### Which biaxial strain in the (010) plane brings SiGe11 (Cm) to the target strain normal to the plane?

The aim is to find the biaxial strain in the (010) plane at which SiGe11 (Cm) reaches a strain normal to the plane of -0.45 %, to within 0.05 %. We use Tersoff calculations, run in LAMMPS. We can only run the calculation at -1, -0.5, +0.5 and +1 %.

At -0.5 %, the first run gives 0.23 %. The value so far is too high. Since a crystal that is stretched in a plane usually gets thinner across it, the next setting to try is +0.5 %, which gave -0.23 %. A linear estimate based on the last two runs gives about +0.98 %. The closest available choice is +1 %, which yields -0.45 %. The run at +1 % gives -0.45 %, which meets the target. The search took three runs.